Screening crystals with the rock-salt structure for a chosen value of shear modulus

I looked for a crystal among 16 crystals with the rock-salt structure whose shear modulus is 22.2 GPa, allowing 2.0 GPa either way, using PBEsol in GPAW on one candidate at a time. For reference, here is the volume per atom of every candidate from earlier calculations.

```
candidate  volume per atom (Å³)
CdSe                       22.2
TaGe                       17.6
RbCl                       34.8
TiAs                       16.8
SnAs                       23.2
LiH                         8.0
CaSe                       25.4
SrSe                       29.9
GaTe                       24.4
ZrAs                       19.7
LuSe                       21.4
YTe                        28.0
NbGe                       17.5
ScC                        12.4
LaBi                       35.3
BaS                        32.0
```

I rely on a trend seen in earlier results for crystals with the rock-salt structure: those with a larger volume per atom mostly have a lower shear modulus.

For CdSe, the first candidate, I get 31.0 GPa. That is too high, so I take a crystal with a larger volume per atom: GaTe, with 24.4 Å³. It gives 23.4 GPa. This is the crystal I was looking for.